# Finding the pressure that gives SnS2 (P6_3mc) a set mean nearest-neighbour distance

We calculate the mean nearest-neighbour distance of SnS2 (P6_3mc) with MACE-MPA-0+D3(BJ) in MACE at several values of the pressure until it equals 2.5518 Å within 0.0020 Å. Only the settings 0, 2, 4, 6 and 8 GPa are available for runs.

At 6 GPa: 2.5428 Å. Value too low. Since pressure usually brings the atoms closer together, next: 2 GPa, giving 2.5634 Å.

The last two runs, joined by a straight line, point to about 4.3 GPa. At 4 GPa, the closest available, the result is 2.5528 Å. The result is close enough to 2.5518 Å, so the search is complete after three runs.